Finding a crystal with a specified degree of spin polarisation near the Fermi level among crystals that contain palladium

This search looks for a degree of spin polarisation near the Fermi level of 69.7 %, within 0.9 %, among 8 crystals that contain palladium. Each candidate is calculated in turn with LDA in SIESTA. Earlier calculations give the volume per atom of each candidate, as listed below.

```
candidate  structure  volume per atom (Å³)
Fe2CoPd       P4/mmm                 11.61
Ni2PdPt          R3m                 12.51
FeHgPd2O4       C2/m                 12.38
Mn2AuPd      Heusler                 14.60
CoNiPd2         Pmmm                 12.23
CoNi2Pd          R3m                 11.23
Co3Pd           Pmm2                 11.23
CoNi2Pd         P2/m                 11.18
```

The choice of candidates follows a trend in earlier results for crystals that contain palladium. There, a larger volume per atom mostly comes with a lower degree of spin polarisation near the Fermi level. The search begins with FeHgPd2O4. Its degree of spin polarisation near the Fermi level is 48.0 %. This falls short of the target. The next candidate has a smaller volume per atom. We choose CoNi2Pd (R3m), with 11.23 Å³, which yields 69.3 %. The target, 69.7 %, is thus met by this crystal. In total the search took two runs.